**On the choice of biaxial strain in the (010) plane that gives Si2N2O (Cmc2_1) a desired mean nearest-neighbour distance**

This section follows a search for the biaxial strain in the (010) plane that gives Si2N2O (Cmc2_1) a mean nearest-neighbour distance of 1.671 Å, within 0.001 Å, the mean nearest-neighbour distance being calculated with PET-OMat-S in UPET. At our disposal are runs at the settings -3, -2, -1 and 0 % and at no others, and it is within this set that the answer has to be found.

The search opens with a run at 0 %, which gives 1.677 Å. It is known that stretching a crystal usually moves its atoms apart. With the current value too high, this fixes the side on which the search must continue, and the run with -2 % returned 1.666 Å. The last two runs, joined by a straight line, suggest that the target is reached at about -1.1 %. We therefore take -1 %, the nearest setting, and obtain 1.671 Å. The result falls within the tolerance of the target, and the search is complete after three runs.